I tried to identify which of 12 crystals of space group Pmn2_1 has a density matching 4.399 g/cm³ within 0.100 g/cm³. For this I ran PBE calculations in the unnamed plane-wave code, one candidate at a time.

Since the mean atomic mass was already available for all candidates, I collected it in this table.

| candidate | mean atomic mass (u) |
|---|---|
| ZnCd3Se2S2 | 78.08 |
| Si3C | 24.07 |
| Al4BSbP2 | 37.81 |
| Be3CdS4 | 33.46 |
| Si4BN3 | 20.65 |
| Be4TeSe3 | 50.07 |
| MgZn3Se3S | 61.18 |
| Be3CdTe4 | 81.23 |
| Mg3CdSe4 | 62.65 |
| Zn3BeSe4 | 65.13 |
| Zn3BeTe4 | 89.44 |
| BeCd3Te4 | 107.08 |

Among crystals of space group Pmn2_1, a higher mean atomic mass mostly goes with a higher density, according to earlier results. This helped me decide which candidate to try.

The search started with Si4BN3, whose density turned out to be 2.559 g/cm³. This was too low, so I chose a crystal with a higher mean atomic mass next: Zn3BeSe4, whose mean atomic mass is 65.13 u. It gave 4.953 g/cm³. From a linear estimate based on the last two results, the target should lie near a mean atomic mass of 54.84 u. The closest remaining candidate was Be4TeSe3, at 50.07 u, which gave 4.459 g/cm³. I took this crystal as the answer, having made three runs.